**Selecting from crystals that contain yttrium by density**

Among 11 crystals that contain yttrium, a crystal with a density of 6.14 g/cm³, within 0.20 g/cm³, is sought. The candidates are calculated individually with WC in GPAW 26.7.0. The table below gives the known mean atomic mass for every candidate.

```
candidate,structure,mean atomic mass (u)
YAl2N3,P-3m1,30.82
Y3InN4,Pmmm,54.70
YAlN2,R-3m,35.98
LaYGa2O6,R32,46.33
Cs2NaYCl6,Fm-3m,59.04
YPbBi2,P4/mmm,178.52
YAlAs2,P4/mmm,66.43
YGaO3,R-3c,41.33
YGa3Pt,I-4m2,98.63
YSe,rock salt,83.94
YAlGa2N4,P-42m,38.92
```

Previous calculations on crystals that contain yttrium show that a higher density is mostly found together with a higher mean atomic mass. The next candidate is chosen with this in mind. Calculation begins with Cs2NaYCl6, which gives 3.23 g/cm³. The value lies below the target. Moving to a higher mean atomic mass, the next choice is YGa3Pt (mean atomic mass: 98.63 u), with the result 9.11 g/cm³. From the last two results, a straight line indicates a mean atomic mass of roughly 78.63 u. YSe, whose mean atomic mass of 83.94 u is nearest among those left, gives 6.05 g/cm³. With this result inside the tolerance, the crystal is identified and the search stops.